### Finding a crystal with a set minimum direct gap among sheets that contain bromine

Among 12 sheets that contain bromine, one with a minimum direct gap of 3.4 eV is sought. The tolerance is 0.1 eV. Candidates are calculated one after another with PBEsol in GPAW.

The following table gives the mean nearest-neighbour distance of each candidate. The values come from earlier calculations.

```json
[
  {"candidate": "Zr2BrN2Cl", "mean nearest-neighbour distance (Å)": 2.35},
  {"candidate": "SnBrN", "mean nearest-neighbour distance (Å)": 2.33},
  {"candidate": "InBr3", "mean nearest-neighbour distance (Å)": 2.69},
  {"candidate": "GeIBr", "mean nearest-neighbour distance (Å)": 2.86},
  {"candidate": "Zr4BrN4Cl3", "mean nearest-neighbour distance (Å)": 2.29},
  {"candidate": "ScNbBr2N2", "mean nearest-neighbour distance (Å)": 2.25},
  {"candidate": "WPBr", "mean nearest-neighbour distance (Å)": 2.50},
  {"candidate": "BiBrO", "mean nearest-neighbour distance (Å)": 2.60},
  {"candidate": "LuNbBr2N2", "mean nearest-neighbour distance (Å)": 2.28},
  {"candidate": "MgBr2", "mean nearest-neighbour distance (Å)": 2.67},
  {"candidate": "Cd2Sn2P2IBr", "mean nearest-neighbour distance (Å)": 2.72},
  {"candidate": "Mg2IBr3", "mean nearest-neighbour distance (Å)": 2.65}
]
```

For sheets that contain bromine, earlier results link mean nearest-neighbour distance and minimum direct gap. A higher value of one mostly comes with a higher value of the other. The choice of candidates follows this.

Candidate 1 is MgBr2, with a minimum direct gap of 4.8 eV.

This result is too high. A crystal with a smaller mean nearest-neighbour distance is therefore next. This is WPBr, with a mean nearest-neighbour distance of 2.50 Å. It gives 0.4 eV.

A linear estimate from the last two results gives a mean nearest-neighbour distance of about 2.62 Å. The closest remaining candidate is BiBrO, with 2.60 Å. Its result is 3.0 eV.

A linear estimate gives about 2.62 Å for the mean nearest-neighbour distance. Among the remaining crystals, Mg2IBr3 at 2.65 Å is nearest. It gives 3.4 eV.

The result matches the target of 3.4 eV within the tolerance. The search ends with this crystal.